Which of 8 crystals of 5 elements has a band gap of 6.122 eV, within 0.200 eV? To find out, we calculate the band gap for one candidate after another with PBEsol0 in the unnamed code. Before these calculations, all structures were relaxed with PBEsol.

We already have the mean atomic mass for all candidates, and it is listed here.

\begin{tabular}{lrr}
\hline
candidate & structure & mean atomic mass (u) \\
\hline
BaScBO3F2 & P-62c & 35 \\
BaInBO3F2 & P-62c & 44 \\
Sc2AlGaSiO8 & Cm & 26 \\
BaAlBO3F2 & P-62c & 33 \\
BaGaBO3F2 & P-62c & 38 \\
BaSrTiSnO6 & I-4 & 49 \\
ScAlGa4In2Se12 & P1 & 76 \\
ZrHf2SnPb4O12 & Amm2 & 79 \\
\hline
\end{tabular}

Among crystals of 5 elements, a higher mean atomic mass has mostly gone together with a smaller band gap in earlier results. We use this to choose the next candidate.

A first calculation for ScAlGa4In2Se12 gives a band gap of 1.907 eV. Because the result is too low, we choose BaGaBO3F2 next, whose mean atomic mass of 38 u is lower. Its value is 7.853 eV. The linear estimate from the last two results is a mean atomic mass of about 49 u, so we take BaSrTiSnO6, whose mean atomic mass of 49 u is nearest among those left. It gives 5.458 eV. A straight line through the last two results puts the target at a mean atomic mass of about 46 u. Of the remaining candidates, BaInBO3F2 comes nearest with 44 u, and it gives 6.201 eV. With this result the search is complete, as this crystal is the one we set out to find.